The goal is a crystal with a density of states near the Fermi level of 0.228 states/eV per atom, within 0.020 states/eV per atom, from a pool of 15 crystals that contain tungsten. Calculations with HSE06, run in VASP 6.6.1, check the candidates one by one. The structures themselves come from an earlier relaxation with r2SCAN.

The mean atomic masses of all candidates are known from the start:

| candidate | structure | mean atomic mass (u) |
|---|---|---|
| WMoSi2C4 | P3m1 | 48 |
| IrWO4 | Cmmm | 73 |
| ZrNbWC3 | P3m1 | 67 |
| PtW3 | Pm-3n | 187 |
| PtRu2W | Amm2 | 145 |
| Ir7W | Fm-3m | 191 |
| HfNbWC3 | P3m1 | 82 |
| WP2 | C2/m | 82 |
| TiWSiC | R3m | 68 |
| Rh7W | Fm-3m | 113 |
| WAs2 | C2/m | 111 |
| Ta2WB6 | R-3m | 68 |
| Ti2WSiC4 | P3m1 | 44 |
| VWB2 | Amm2 | 64 |
| Ba2WMoO6 | Fm-3m | 65 |

Earlier results for crystals that contain tungsten show that those with a higher mean atomic mass mostly have a higher density of states near the Fermi level. This guides the choice of the next candidate.

For ZrNbWC3, the first candidate, the result is 0.263 states/eV per atom.

The result is too high. Aiming lower, we pick a candidate with a lower mean atomic mass, namely VWB2 with 64 u, and obtain 0.322 states/eV per atom.

With VWB2, the result drifts away from the target instead of toward it, so factors besides mean atomic mass play a part. The search moves on. Since the result is too high, the search turns to Ti2WSiC4, whose mean atomic mass is lower at 44 u. Its result is 0.228 states/eV per atom.

This is the crystal the search was looking for, found after three runs.